# A target maximum zone-centre phonon frequency without LO shift among crystals that contain fluorine

The target is a maximum zone-centre phonon frequency without LO shift of 629 cm⁻¹, within 20 cm⁻¹, and the candidates are 14 crystals that contain fluorine. Calculations with PBEsol in Quantum ESPRESSO are run for one of them at a time.

For each candidate the mean nearest-neighbour distance is known from earlier calculations, and the values are as follows.

```
candidate         structure  mean nearest-neighbour distance (Å)
SrCa2F6               P-3m1                                 2.35
NaNF6                 Fm-3m                                 1.65
Na3InF6               Fm-3m                                 2.25
Na4H3F               P4/mmm                                 2.35
SrCaF4                 R-3m                                 2.37
PbIF                 P4/nmm                                 2.80
CaHF           half-Heusler                                 2.33
RbCaF3     cubic perovskite                                 2.40
LiAsF6                  R-3                                 1.80
HfNF           half-Heusler                                 2.22
CsLiNiF6              F-43m                                 2.05
CaZnAsF              P4/nmm                                 2.44
InH2F                P4/mmm                                 1.95
GaF3                   R-3c                                 1.90
```

Among crystals that contain fluorine, a larger mean nearest-neighbour distance has mostly gone with a lower maximum zone-centre phonon frequency without LO shift in earlier results. We use this to decide which candidate to try. The first candidate is CaZnAsF, and its maximum zone-centre phonon frequency without LO shift comes out as 308 cm⁻¹. Since the value is too low, we pick a candidate with a smaller mean nearest-neighbour distance. That is HfNF, at 2.22 Å, which yields 544 cm⁻¹. From a linear estimate based on the last two results, the target lies at a mean nearest-neighbour distance of about 2.14 Å. The nearest remaining candidate, CsLiNiF6 with 2.05 Å, gives 634 cm⁻¹. With this crystal the target of 629 cm⁻¹ is met, and the search ends after three runs.